Using PET-OMat-S in UPET, we look for the strain along [001] under uniaxial stress at which CdS (zinc blende) reaches a volume per atom of 26.252 Å³, allowing 0.010 Å³ either way. The available settings are -2, -1, 0, +1 and +2 %, and no others can be run.

Our first run is at 0 %, with a result of 26.148 Å³. Running +2 % next gives 26.249 Å³. The choice of side comes from the fact that stretching a crystal usually gives it more volume, and the value before it was too low. With that, the result is inside the tolerance and no further runs are needed.